### Finding the strain along [1-100] under uniaxial stress that gives ZnPbSeS (P3m1) a chosen volume per atom

The volume per atom of ZnPbSeS (P3m1) is to reach 25.40 Å³ within 0.02 Å³. The strain along [1-100] under uniaxial stress needed is found by calculations with MACE-MPA-0+D3(BJ) in MACE. The available settings are limited to -1.5, -0.75, 0, +0.75 and +1.5 %.

Run 1 at 0 %: 25.22 Å³. Current value: too low. Because stretching a crystal usually gives it more volume, the search moves to +0.75 % and obtains 25.31 Å³. A straight line through the last two runs reaches the target at about +1.50 %. The nearest available setting, +1.5 %, gives 25.41 Å³. That matches 25.40 Å³ within tolerance, and the search stops here, after three runs.